# Screening crystals of space group R-3m that contain carbon by c-axis Drude plasma energy

We search 11 crystals of space group R-3m that contain carbon for a c-axis Drude plasma energy of 5.167 eV. The tolerance is 0.100 eV. Candidates are calculated one at a time with PBEsol in GPAW 26.7.0. Previous calculations already give one property for each candidate. That property is the volume per atom. The table shows it.

```
candidate  volume per atom (Å³)
TiTaC2                     10.5
HfNbC2                     11.6
Hf2CO                      12.0
TaVC2                       9.9
ZrHfC2                     12.5
Hf2PC                      14.8
Zr2C                       16.7
Sc2C                       17.2
TaNbC2                     11.0
VMoC2                       9.5
ZrAlC2                     11.3
```

The trend holds within crystals of space group R-3m that contain carbon. Earlier results link a larger volume per atom to a lower c-axis Drude plasma energy in most cases. So the volume per atom guides the choice.

The first candidate is TiTaC2. Its c-axis Drude plasma energy comes out as 6.269 eV. The last result is too high. So the next candidate has a larger volume per atom: Hf2CO, at 12.0 Å³. It gives 3.907 eV. Drawing a straight line through the last two results gives about 11.2 Å³ for the volume per atom. Of those left, ZrAlC2 (11.3 Å³) is nearest: 5.175 eV. That crystal meets the target of 5.167 eV. The search ends after three runs.